For KSbSe2 (P2/c), we look for the biaxial strain in the (100) plane that brings the density to 4.049 g/cm³, within 0.010 g/cm³. The runs are done with PBE in the unnamed code. Runs can only be done at -4.5, -3, -1.5 and 0 %. Nothing in between is available.

At 0 %, the first calculation yields 3.823 g/cm³. The value so far is too low. Since stretching a crystal usually lowers its density, the next run moves to −1.5 %, which gives 3.896 g/cm³. Joining the last two results by a straight line gives about −4.6 % for the target. At −4.5 %, the nearest setting, the result is 4.048 g/cm³. This lies within the tolerance, and the search ends.